# On the pressure required for a given volume per atom of NbAl4Mo (P2)

At which pressure does the volume per atom of NbAl4Mo (P2) come to 15.005 Å³, within 0.050 Å³? Calculations with CHGNet 0.3.0, carried out in the chgnet package, are used to answer this. Calculations can be carried out only at the following settings: 0, 2.5, 5, 7.5 and 10 GPa.

At 10 GPa, the first calculation yields 14.820 Å³. The result so far is too low, and since pressure lowers the volume per atom, the setting 7.5 GPa is the appropriate next step. It gives 15.014 Å³. This result is acceptable within the tolerance, which ends the search.